The aim was to find which of 10 crystals that contain vanadium had a formation energy of -0.13 eV/atom, within 0.03 eV/atom. The formation energy was calculated for one candidate at a time with PBE+D3(BJ) in VASP 6.6.1.

For each candidate, the mean nearest-neighbour distance from earlier calculations is given here.

```
candidate	structure	mean nearest-neighbour distance (Å)
TiVTe2Se2	Pm	2.57
VMoS4	P-3m1	2.37
VSbSe4	P-6m2	2.65
VSnTe4	P-3m1	2.84
VSeBrCl	Imm2	2.43
VBiS4	P-6m2	2.57
VInP2Cl2	Cm	2.39
TaVMo2O11	R3m	1.78
ScVTe4	P-6m2	2.80
VW3Te6Se2	Pm	2.63
```

Among crystals that contain vanadium, a larger mean nearest-neighbour distance mostly went with a higher formation energy in earlier results, and the search made use of this. The first candidate was VW3Te6Se2, with a formation energy of -0.24 eV/atom. The result was below the target, and the next candidate was chosen with a larger mean nearest-neighbour distance. This was VSbSe4 (2.65 Å), which gave -0.26 eV/atom. The result for VSbSe4 moved away from the target, against the rule of thumb, so the mean nearest-neighbour distance was not all that mattered. The search continued. Since the value was too low, ScVTe4 was calculated next, as its mean nearest-neighbour distance of 2.80 Å was larger. The result was -0.51 eV/atom. Against expectation from the mean nearest-neighbour distance, the result for ScVTe4 moved away from the target. The search continued with other candidates. Being too low, this pointed to a crystal with a larger mean nearest-neighbour distance. The choice was VSnTe4, with 2.84 Å, and it gave -0.15 eV/atom. This crystal satisfied the target within the tolerance, and no further candidates were checked.